Here the candidates are 11 crystals that contain arsenic, and the target is an effective electron mass of 0.47 mₑ within 0.02 mₑ. We compute it with PBE in VASP for one crystal at a time. Earlier calculations give the band gap of each candidate, as listed in the table below.

| candidate | band gap (eV) |
|---|---|
| Ga6As5P (P3m1) | 0.327 |
| Al3In3Sb2As3P (P31m) | 0.328 |
| B6Sb3As2P (P31m) | 0.457 |
| Al8In2Sb2As3P5 (Cm) | 0.512 |
| Ba3AsPO8 (R3m) | 4.120 |
| Tl3AsS3 (R3m) | 1.219 |
| Al2B3As5 (C2) | 0.990 |
| Li3AsO4 (Pmn2_1) | 4.173 |
| B8Bi3SbAs4 (I-4m2) | 0.486 |
| Al4In3As3P4 (R3m) | 0.770 |
| Tl2SnAs2S6 (P-3) | 0.979 |

In earlier work on crystals that contain arsenic, crystals with a larger band gap mostly had a larger effective electron mass. We rely on this trend, within crystals that contain arsenic, to pick the next candidate.

The first candidate is B6Sb3As2P, and its effective electron mass comes out as 0.33 mₑ.

As the value falls short of the target, the next candidate is chosen with a larger band gap. This is Tl3AsS3 (1.219 eV), which yields 0.48 mₑ.

We have found the crystal we were looking for, after two runs.